### A survey of crystals that contain platinum for a chosen density

Which of 10 crystals that contain platinum has a density of 7.6 g/cm³, within 0.3 g/cm³? The density is determined for one candidate at a time with Quantum ESPRESSO 7.5 using PBE. For all candidates the mean atomic mass is available in advance, as the following table shows.

\begin{tabular}{lr}
\hline
candidate & mean atomic mass (u) \\
\hline
Ni3Pt2 (I4/mmm) & 113 \\
Pd2Pt4Ge3 (Amm2) & 135 \\
SrPt3O4 (Pm-3n) & 92 \\
Ti4Co5Pt (P4/mmm) & 68 \\
Au2Pt (I4/mmm) & 196 \\
Pt2SiGe (Pmc2\_1) & 123 \\
CaPt3O4 (Pm-3n) & 86 \\
HgPt2Se3 (P-3m1) & 138 \\
CoNi2PtSi4 (Pm) & 60 \\
VPt2 (Immm) & 147 \\
\hline
\end{tabular}

Earlier results for crystals that contain platinum point to a common trend: where the mean atomic mass is higher, the density is mostly higher as well. This relation guided the choice of candidates.

The first calculation, for Pt2SiGe, returns 12.7 g/cm³.

As the result exceeds the target, the search turns to a crystal with a lower mean atomic mass, namely CoNi2PtSi4 (60 u), and obtains 7.8 g/cm³.

The crystal thus satisfies the requirement, and the search concluded after two runs.